Which of 8 crystals of space group R-3m has a minimum direct gap of 0.775 eV, within 0.080 eV? To find out, the minimum direct gap is calculated with revPBE in GPAW 26.7.0, one candidate at a time.

Earlier calculations supply one number per candidate, the volume per atom:

```json
[
  {"candidate": "GaInN2", "volume per atom (Å³)": 11.52},
  {"candidate": "MgZnO2", "volume per atom (Å³)": 10.11},
  {"candidate": "ScAlN2", "volume per atom (Å³)": 10.13},
  {"candidate": "Pb2TeSe", "volume per atom (Å³)": 33.33},
  {"candidate": "InCuO2", "volume per atom (Å³)": 14.55},
  {"candidate": "NaCoO2", "volume per atom (Å³)": 9.95},
  {"candidate": "ScCuF4", "volume per atom (Å³)": 12.79},
  {"candidate": "ScAuF4", "volume per atom (Å³)": 14.61}
]
```

Earlier results for crystals of space group R-3m show that those with a larger volume per atom mostly have a smaller minimum direct gap. This guides the choice of the next candidate.

1. We begin with InCuO2. Its minimum direct gap comes out as 0.585 eV.
2. The result is too low. Aiming higher, we pick a candidate with a smaller volume per atom, namely ScCuF4 with 12.79 Å³, and obtain 0.810 eV.

This crystal meets the target, and the search stops here.